Calculations with LDA in CP2K 2026.2 are used to find the share of Si replaced by Ge that brings the density of Si2SnC3 (P3m1) to 5.3 g/cm³, within 0.1 g/cm³. Calculations are available only at the following settings: 0, 16.7, 50, 83.3 and 100 %.

At 0 %, the first run yields 5.0 g/cm³. A value that is too low at an extreme setting leaves one direction open. The search moves to 50 %, which gives 5.8 g/cm³. Drawing a straight line through the last two results puts the target near 19 %. At 16.7 %, the nearest setting, the value is 5.3 g/cm³. The target of 5.3 g/cm³ is thus met within the tolerance, and the search stops here.

The table lists each of these runs in sequence.

```
share replaced (%)  density (g/cm³)
0                               5.0
50                              5.8
16.7                            5.3
```